The task is to find, among 11 crystals that contain boron, one whose density of states near the Fermi level equals 0.281 states/eV per atom within 0.020 states/eV per atom. Each candidate is calculated in turn with CP2K at the optB88-vdW level.

Values of the mean nearest-neighbour distance are available for all candidates from earlier calculations. They are set out in the following table.

| candidate | structure | mean nearest-neighbour distance (Å) |
|---|---|---|
| AlBP2 | C2/m | 2.0112 |
| BP | rock salt | 2.1783 |
| B4Sb2PN | R3m | 1.9402 |
| AlB2 | P6/mmm | 1.9541 |
| AlBPN | Cm | 1.7350 |
| GaBSbP | R3m | 2.2174 |
| GaBSbAs | R3m | 2.2999 |
| TiB | rock salt | 2.2677 |
| HfB | rock salt | 2.4173 |
| TaB2 | P6/mmm | 2.0018 |
| VB2 | P6/mmm | 1.9190 |

Earlier results for crystals that contain boron show that a larger mean nearest-neighbour distance mostly goes with a higher density of states near the Fermi level. This is used to guide the choice of candidates. For AlB2, the first candidate, a density of states near the Fermi level of 0.126 states/eV per atom is calculated. The value falls short of the target. Next, BP is chosen for its larger mean nearest-neighbour distance (2.1783 Å), and 0.381 states/eV per atom is obtained. By a straight line through the last two points, the target lies near a mean nearest-neighbour distance of 2.0904 Å. AlBP2, with 2.0112 Å, comes closest and gives 0.282 states/eV per atom. The search is ended here, since this crystal is the one sought. It was found after three runs.